Candidates are 14 crystals that contain aluminium. Want band gap at 0.55 eV, within 0.04 eV. RPBE+D3 in GPAW 26.7.0, one at a time. Relaxation was done separately, with PBEsol. Table of candidates with their known mean atomic mass:

```
candidate	structure	mean atomic mass (u)
Al2O3	R-3c	20.4
Al3Ga2In3As6P2	Pm	67.3
AlIn2N3	Imm2	49.8
Al2GaInSb4	Amm2	90.7
GaAlAs2	R3m	61.6
GaAlAs2	Pm	61.6
AlSb	zinc blende	74.4
AlAuSe2	P3m1	95.5
AlBAsN	R3m	31.7
AlGa2Sb3	I-4m2	88.6
InAlSb2	P3m1	96.3
Al2AsP	Pm	40.0
Al2Ga2SbAsP2	P-4	56.5
AlGa2As3	I-4m2	65.2
```

We pick using a trend seen before in crystals that contain aluminium. Those with a higher mean atomic mass mostly have a smaller band gap. The trend is not assumed beyond crystals that contain aluminium.

Began with AlAuSe2, which gives 0.00 eV. Too low a result points to a lower mean atomic mass, and AlGa2Sb3, at 88.6 u, is calculated next, yielding 0.54 eV. This crystal is the one we wanted. Search done after two runs.